## Longitudinal speed of sound among crystals of space group I-4m2

Out of 11 crystals of space group I-4m2, which one has a longitudinal speed of sound of 6.999 km/s (within 0.200 km/s)? To find out, we calculated the longitudinal speed of sound for the candidates one after the other, using PET-MAD-S 1.6 in UPET. The table below lists the mean atomic mass of each candidate, which we already know.

```
candidate    mean atomic mass (u)
Si2GeSnC2                      45
TiMoC                          52
WMoC                           97
Al2GaBiAs2                     80
MgHg4Te3Se2                   137
Al2GaSb2As                     74
W2Ge3C5                        65
Au4IN                         155
Ga2InSb2P                      88
MgHg4Se5                      122
Hf3W2C5                        96
```

For crystals of space group I-4m2, a higher mean atomic mass usually goes along with a lower longitudinal speed of sound, based on earlier results. This helped us choose the next candidate.

The first candidate is Ga2InSb2P, and its longitudinal speed of sound comes out as 4.125 km/s.

This is too low, so next we tried a crystal with a lower mean atomic mass: Si2GeSnC2, whose mean atomic mass is 45 u. It gives 7.027 km/s.

This crystal fits the target of 6.999 km/s, and the search ends after two runs.